Matching a specified maximum zone-centre phonon frequency without LO shift among crystals that contain tungsten

Using SevenNet 0.13.0 and SevenNet-l3i5, the maximum zone-centre phonon frequency without LO shift is calculated for candidates from a set of 8 crystals that contain tungsten, one at a time, until a value within 20 cm⁻¹ of 304 cm⁻¹ is found. The following table gives the mean atomic mass of every candidate, which is available in advance.

| candidate | structure | mean atomic mass (u) |
|---|---|---|
| TaWSi3Ge | Amm2 | 86.95 |
| ZrHfWN3 | P3m1 | 82.60 |
| Co7W | P4/mmm | 74.55 |
| CoNiW2Si2 | R-3m | 90.25 |
| TiTa2CrW2 | C2/m | 138.24 |
| WSnO5 | Pm | 54.65 |
| RuWN | R3m | 99.64 |
| PtRuW2 | Pmm2 | 165.96 |

For crystals that contain tungsten, earlier results indicate that mean atomic mass and maximum zone-centre phonon frequency without LO shift mostly move in opposite directions: a higher mean atomic mass goes with a lower maximum zone-centre phonon frequency without LO shift. This relation is used to select candidates. Run 1, TaWSi3Ge: 421 cm⁻¹. The value is too high. RuWN, with its higher mean atomic mass of 99.64 u, is calculated next and yields 701 cm⁻¹. The value for RuWN deviates from the trend expected from its mean atomic mass. Factors other than mean atomic mass evidently contribute. The search goes on. Since the value exceeds the target, the search moves to a higher mean atomic mass. PtRuW2, at 165.96 u, gives 203 cm⁻¹. The value is too low. TiTa2CrW2, with its lower mean atomic mass of 138.24 u, is calculated next and yields 314 cm⁻¹. This crystal is the one sought, and the search ends.